We look for the thickness of a film with (001) faces that brings the mean nearest-neighbour distance of LiNbO3 (C2/c) to 1.8987 Å, allowing a deviation of 0.0020 Å. Each run uses PBEsol in the unnamed plane-wave code. We are restricted to runs at 4.9, 9.8, 14.7 and 19.6 Å.

A first run is made at 9.8 Å, and it gives 1.8595 Å.

The value is below the target. With only one run, the direction is not yet known, so we try 4.9 Å as well and obtain 1.8508 Å.

This moved the value the wrong way. A run at 14.7 Å, on the other side, gives 1.8862 Å.

The last step went the right way but not far enough, so the next run is at 19.6 Å, further on. It gives 1.8997 Å.

So 19.6 Å is the setting we were looking for: it gives 1.8997 Å, which meets the target, and it took four runs to get there.